Among 9 crystals of space group I4/mmm that contain palladium, the aim is to find one whose transverse speed of sound equals 2.512 km/s to within 0.050 km/s. Candidates are calculated one after another with PET-OMat-S in UPET. Earlier calculations give the mean nearest-neighbour distance of each candidate, listed in the following table.

| candidate | mean nearest-neighbour distance (Å) |
|---|---|
| Ni2PdPt | 2.631 |
| Fe2Ni5Pd | 2.545 |
| MnPd4 | 2.713 |
| Fe2CoPd | 2.593 |
| Fe2NiPd5 | 2.703 |
| Mn2NiPd | 2.629 |
| Pd3Pt5 | 2.794 |
| Pd5Pt3 | 2.789 |
| Co4Pd | 2.474 |

Among crystals of space group I4/mmm that contain palladium, a larger mean nearest-neighbour distance mostly goes with a smaller value of transverse speed of sound, according to earlier results. The search makes use of this.

First, Fe2Ni5Pd is calculated, giving a transverse speed of sound of 3.125 km/s.

Because the result is too high, Fe2NiPd5 is calculated next. Its mean nearest-neighbour distance of 2.703 Å is larger, and it yields 2.625 km/s.

The last two results, joined by a straight line, point to a mean nearest-neighbour distance of about 2.739 Å. MnPd4, with 2.713 Å, is the closest remaining candidate and gives 2.125 km/s.

Taken together with the rule that guided the search, the results so far place the mean nearest-neighbour distance of the wanted crystal between 2.703 Å and 2.713 Å. None of the untried candidates has a mean nearest-neighbour distance in that interval, so the search ends here after three runs. The closest result was that of Fe2NiPd5, at 2.625 km/s.